## Finding the share of Ge replaced by Si at which GeO2 (rutile) reaches a target maximum zone-centre vibration frequency

This search varies the share of Ge replaced by Si for GeO2 (rutile) until its maximum zone-centre vibration frequency comes within 5 cm⁻¹ of 844 cm⁻¹. Each run uses PBEsol in VASP. Runs are possible only at 0, 25, 50, 75 and 100 %.

We start at 100 % and get 926 cm⁻¹. The opening run takes an extreme setting. Its value comes out too high, so only the settings on one side stay in play. Next is 75 %, which gives 904 cm⁻¹. By a straight line through the two latest runs, the target falls at about 7 %. The closest setting, 0 %, yields 817 cm⁻¹. A linear estimate places the target at about 23 %. Since 25 % is the nearest available setting, the next run uses it and gives 847 cm⁻¹. With this result inside the tolerance, the search ends. It takes four runs in all.